### Searching crystals of space group F-43m for a wanted density

Which of 8 crystals of space group F-43m has a density of 3.59 g/cm³, within 0.30 g/cm³? We calculate the density for one candidate at a time. Each run uses PBE in VASP.

The table below lists the candidates with their known mean atomic mass.

| candidate | mean atomic mass (u) |
|---|---|
| TaGa2 | 106.8 |
| Na5CuTe4 | 68.9 |
| Ge2Sb | 89.0 |
| Ca2Se | 53.0 |
| HfNbSe4 | 97.9 |
| BeRh4W | 100.7 |
| Mo2Te | 106.5 |
| C5N | 12.3 |

The choice is guided by earlier results for crystals of space group F-43m. In those, the mean atomic mass and the density mostly increase together. A higher mean atomic mass therefore points to a higher density.

TaGa2 is calculated first. Its density is 9.41 g/cm³.

The last result is too high. We therefore try Na5CuTe4, whose mean atomic mass of 68.9 u is lower. This gives 3.56 g/cm³.

The result is close enough to the target. This crystal is the answer.